The target is a minimum direct gap of 0.550 eV for Tl3AsSe3 (R3m), with an accepted deviation of 0.030 eV. The required pressure is found from a series of r2SCAN calculations in VASP. Only the settings 0, 1, 2 and 3 GPa are available for runs.

A first calculation at 1 GPa yields 0.794 eV. With the value too high and the direction unknown, the next run is placed at 2 GPa, where 0.633 eV is found.

To continue the change that moved the value toward the target, the next run is placed at 3 GPa. The result is 0.499 eV. The target of 0.550 eV is bracketed by the results for 2 GPa and 3 GPa, two adjacent settings, and no further setting can be tried. Since neither result is within the tolerance, the search is ended without a match. The closest result, 0.499 eV, belongs to 3 GPa. Interpolating linearly gives about 2.6 GPa for the target.